A volume per atom of 12.830 Å³, within 0.800 Å³, is sought among 15 crystals of space group Imma. The volume per atom of each candidate is obtained separately from a PBEsol calculation in SIESTA.

For each candidate, the table gives the mean atomic mass, which is known in advance.

```
candidate  mean atomic mass (u)
LiCuAu                       89
AlCoCu                       50
LaIn2                       123
LaAu2                       178
NbSbTe4                     121
HfSnS4                       71
LaZn2                        90
CdPbTe2                     144
LiCuPd                       59
ZrHfSi2S2                    65
LiNiO2                       24
TaVRe                       139
LiCuAg                       59
Si2Sn                        58
ScZnAlO4                     29
```

Earlier results for crystals of space group Imma show that those with a higher mean atomic mass mostly have a larger volume per atom, and this guides the choice of candidates.

1. Starting with NbSbTe4, the calculation gives 31.435 Å³.
2. That is too high, so a crystal with a lower mean atomic mass is chosen next: LiNiO2, whose mean atomic mass is 24 u. It gives 7.993 Å³.
3. The last two results, taken on a straight line, point to a mean atomic mass of about 44 u, so AlCoCu is chosen, whose mean atomic mass of 50 u is closest among those left. It gives 12.321 Å³.

The value is close enough to the target of 12.830 Å³, so the search ends with this crystal.